The task here is to find the strain along [010] under uniaxial stress at which CdPb3Te3Se (Pmmm) has a mean nearest-neighbour distance of 3.009 Å, allowing 0.001 Å either way. The calculations use LDA in GPAW. I can only run the calculation at the following settings: -3.6, -2.4, -1.2 and 0 %.

I start with a run at -2.4 % and obtain 3.001 Å.

My result is too low at this point. Since stretching a crystal usually moves its atoms apart, the next setting should be -1.2 %. It gives 3.009 Å. That is close enough to the target of 3.009 Å, and I stop after two runs.